For Mo2SbS2 (P2_1/m), the share of Mo replaced by Re is sought at which the volume per atom equals 18.83 Å³ to within 0.03 Å³. The calculations employ MACE-MPA-0 and were run in MACE. The available settings are limited to 0, 25, 50, 75 and 100 %, and calculations at intermediate values are not possible.

The initial run was made at 100 % and produced 18.51 Å³.

The starting setting was the most extreme one available. Its value fell short of the target. Settings on the far side do not exist, so the search moved the other way. With 75 %, the value is 18.77 Å³.

The last step went in the right direction but not far enough, so the next run was made further on, at 25 %. It gave 19.03 Å³.

The target is bracketed by the runs at 25 % and 75 %. An intermediate setting, 50 %, gives 18.84 Å³.

This lies within the tolerance of the target, and the search is concluded after four runs.

Between the runs, an interpolation places the exact value of 18.83 Å³ at about 53.6 %.